We search 13 point defects in crystals that contain indium for a substitution energy of 2.05 eV, allowing a tolerance of 0.20 eV. Each candidate is treated individually with the unnamed plane-wave code at the r2SCAN+rVV10 level.

The following table gives the distance to the site's neighbours of the candidates, taken from previous calculations.

| candidate | crystal structure | defect | mean distance to neighbours (Å) |
|---|---|---|---|
| InAs | zinc blende | Pd-doped, cell of 32 atoms | 2.4496 |
| ScAlGaInO6 | R3 | Zn-doped, cell of 40 atoms | 2.0601 |
| AlIn | P4/mmm | Zn-doped, cell of 32 atoms | 2.9884 |
| Ga2In2Se3S | P3m1 | Pb-doped, +1% biaxial strain in the (0001) plane, cell of 32 atoms | 2.8226 |
| InAg3 | Cu3Au type | Sn-doped, cell of 32 atoms | 2.9535 |
| In4CuAg3Te8 | P-4 | Sb-doped, cell of 32 atoms | 2.6974 |
| GaInSb2 | P3m1 | Zn-doped, cell of 36 atoms | 2.6093 |
| InPd3 | I4/mmm | Pt-doped, cell of 32 atoms | 2.8184 |
| Sc4InN3 | P6_3/mmc | Zr-doped, cell of 48 atoms | 2.1785 |
| AlGa2In3N6 | Cm | Hg-doped, cell of 36 atoms | 2.2481 |
| Al2In3N5 | R3m | Pb-doped, cell of 40 atoms | 2.2311 |
| InCd2AgS4 | I-42m | Pb-doped, cell of 40 atoms | 2.6657 |
| Al4GaInN6 | Cm | C-doped, cell of 48 atoms | 1.9979 |

Among point defects in crystals that contain indium, previous calculations indicate that a larger distance to the site's neighbours generally accompanies a lower substitution energy, and the selection is made accordingly. The first candidate is Hg-doped AlGa2In3N6, with a calculated substitution energy of 4.66 eV. The value lies above the target. The next candidate, Sb-doped In4CuAg3Te8, has a larger distance to the site's neighbours of 2.6974 Å and gives 1.06 eV. Drawing a straight line through the last two points, the target corresponds to a distance to the site's neighbours near 2.5738 Å. Of those left, Zn-doped GaInSb2 is closest at 2.6093 Å, and its result is 0.29 eV. Contrary to the rule of thumb, Zn-doped GaInSb2 moved the result away from the target. Evidently the distance to the site's neighbours does not account for everything, and the search goes on. With the result too low, Pd-doped InAs is selected for its smaller distance to the site's neighbours (2.4496 Å). Its calculated value is 1.96 eV. With this result, the desired crystal has been found after four runs in total.